Which of 10 crystals that contain indium has an effective hole mass of 0.419 mₑ, within 0.008 mₑ? Effective hole mass is calculated for one candidate at a time with r2SCAN+D3(BJ) in VASP. Crystal structures were relaxed with PBE+D3(BJ) before these calculations. Values of the band gap, known from earlier calculations, are:

| candidate | structure | band gap (eV) |
|---|---|---|
| Ga3InSe3S | P3m1 | 1.23 |
| GaInS2 | P3m1 | 1.38 |
| InBiTeSe2 | R3m | 0.64 |
| GaInS2 | R3m | 1.37 |
| Ga4In4Se5S3 | P3m1 | 1.02 |
| In2SeS | P-1 | 1.06 |
| GaInS2 | P-6m2 | 1.47 |
| Al2Ga5InSe8 | P3m1 | 1.25 |
| GaIn3Te2Se2 | P3m1 | 0.39 |
| In4Te2SeS | Cm | 0.50 |

Trend used for selection, valid for crystals that contain indium: a larger band gap usually goes with a larger effective hole mass, according to earlier results. The search starts with GaIn3Te2Se2, which gives 0.118 mₑ. The result falls short of the target. The next choice, GaInS2 (P-6m2), has a larger band gap of 1.47 eV and gives 0.422 mₑ. This crystal is the one that was looked for.